Finding the biaxial strain in the (010) plane that gives MgSiN2 (Pna2_1) the wanted density

At which biaxial strain in the (010) plane does the density of MgSiN2 (Pna2_1) reach 3.09 g/cm³, within 0.01 g/cm³? I ran PBEsol calculations in VASP 6.6.1 to find out. The runs are limited to the following settings: 0, +1, +2 and +3 %.

First run at 0 %: 3.13 g/cm³. Stretching a crystal usually lowers its density. Given that the value is too high, +1 % is the sensible next setting, and it gives 3.10 g/cm³. Good enough. The search ends here, after two runs in total.